Task: find the share of Hf replaced by Ge at which the refractive index of Hf3N4 (I-43d) reaches 2.558 within 0.030, using r2SCAN calculations in the unnamed plane-wave code. The available settings are 0, 33.3, 66.7, 83.3 and 100 %, and no others.

At 0 %: 3.174. With the extreme setting the value is too high, which leaves settings on one side only. 33.3 % comes next and gives 2.621. The trend is right but too small, so 83.3 % follows and gives 2.382.

Since the target falls between 33.3 % and 83.3 %, the run at 66.7 % follows and gives 2.553. The target of 2.558 is met within the tolerance, and the search stops here. Between the runs, an interpolation puts exactly 2.558 at about 64.2 %.